To find a crystal among 11 films with (11-20) faces that contain bromine with a band gap of 1.04 eV (within 0.20 eV), candidates were calculated one after another at the PBEsol level using Quantum ESPRESSO. Earlier calculations provide the mean nearest-neighbour distance for every candidate, as summarized below.

| candidate | crystal structure | film | mean nearest-neighbour distance (Å) |
|---|---|---|---|
| Li2Ag2BrCl3(11-20) | R3m | 5.7 Å | 2.40 |
| KTlBr2(11-20) | P-3m1 | 4.5 Å | 3.07 |
| Ca2BrN(11-20) | R-3m | 3.7 Å | 2.38 |
| Co2PBr(11-20) | P-6m2 | 9.6 Å | 2.21 |
| K5Br2Cl3(11-20) | R-3m | 4.5 Å | 2.98 |
| Cs3BrCl2(11-20) | P-3m1 | 9.9 Å | 3.35 |
| CsBrF6(11-20) | R-3 | 8.0 Å | 2.03 |
| ZnCoAsBr(11-20) | R3m | 3.5 Å | 2.34 |
| Cd2AsBr(11-20) | P3m1 | 4.2 Å | 2.64 |
| Na5BrCl4(11-20) | R-3m | 4.0 Å | 2.65 |
| CsKBr2(11-20) | P-3m1 | 9.4 Å | 3.22 |

For films with (11-20) faces that contain bromine, earlier results indicate that the band gap is mostly larger where the mean nearest-neighbour distance is larger. We use this to guide the choice.

A first calculation for Cs3BrCl2(11-20) gives 4.03 eV.

As the result is too high, Cd2AsBr(11-20) was taken next because of its smaller mean nearest-neighbour distance, 2.64 Å, and it gives 1.11 eV.

With this result, the search has found the crystal it was looking for, after two runs.